# Locating the strain along [0001] under uniaxial stress that yields a desired volume per atom for BaCaRe2H18 (P-3m1)

This section locates the strain along [0001] under uniaxial stress at which the calculated volume per atom of BaCaRe2H18 (P-3m1) equals 9.68 Å³, within 0.01 Å³. All runs use PET-OMat-S in UPET. Runs can be carried out only at 0, +1.2, +2.4 and +3.6 %, with no intermediate settings.

We start at 0 % and obtain 9.48 Å³. +2.4 % is chosen next because the value is too low and stretching a crystal usually gives it more volume. This run gives 9.59 Å³. Drawing a straight line through the last two results points to about +4.4 %. The run at +3.6 %, closest to this, gives 9.68 Å³. This value falls inside the tolerance, which concludes the search.